Goal: find, among 14 crystals that contain vanadium, a crystal whose formation energy is −1.84 eV/atom within 0.10 eV/atom. Calculations use PBE in the unnamed code, one candidate at a time.

Earlier calculations already give the mean nearest-neighbour distance of every candidate, listed below.

<table>
<tr><th>candidate</th><th>mean nearest-neighbour distance (Å)</th></tr>
<tr><td>TaV2MoCN3 (P3m1)</td><td>2.12</td></tr>
<tr><td>ZrVSnC (Pmm2)</td><td>2.23</td></tr>
<tr><td>Ti2TaVO8 (P1)</td><td>1.92</td></tr>
<tr><td>HfTiV2O8 (P2)</td><td>1.93</td></tr>
<tr><td>Nb4VN5 (C2/m)</td><td>2.15</td></tr>
<tr><td>Li2TaVO6 (R-3)</td><td>1.92</td></tr>
<tr><td>V2Mn2O7 (C2/m)</td><td>1.80</td></tr>
<tr><td>TiV4RuW2O20 (Pm)</td><td>1.75</td></tr>
<tr><td>VAl3 (I4/mmm)</td><td>2.66</td></tr>
<tr><td>VP2O7 (P2_1)</td><td>1.57</td></tr>
<tr><td>Ba2VSbO6 (P4/mmm)</td><td>2.19</td></tr>
<tr><td>VCr3C4 (Pmmm)</td><td>2.04</td></tr>
<tr><td>VPbO3 (cubic perovskite)</td><td>2.11</td></tr>
<tr><td>Zr11VO24 (Pmm2)</td><td>2.03</td></tr>
</table>

Guiding the choice: in earlier results for crystals that contain vanadium, those with a larger mean nearest-neighbour distance mostly had a higher formation energy.

A first calculation on TaV2MoCN3 returns −0.68 eV/atom. Too high. Next is Ti2TaVO8, which has a smaller mean nearest-neighbour distance (1.92 Å), giving −2.80 eV/atom. The linear estimate from the last two results is a mean nearest-neighbour distance of about 2.01 Å. Of the crystals left, Zr11VO24, at 2.03 Å, is nearest, and it gives −3.28 eV/atom. This goes the wrong way, with Zr11VO24 further from the target than the previous candidate. More than mean nearest-neighbour distance matters here, and the search carries on. With the value too low, VPbO3 comes next for its larger mean nearest-neighbour distance of 2.11 Å, and it gives −1.85 eV/atom. This is the crystal we were looking for, so the search stops here.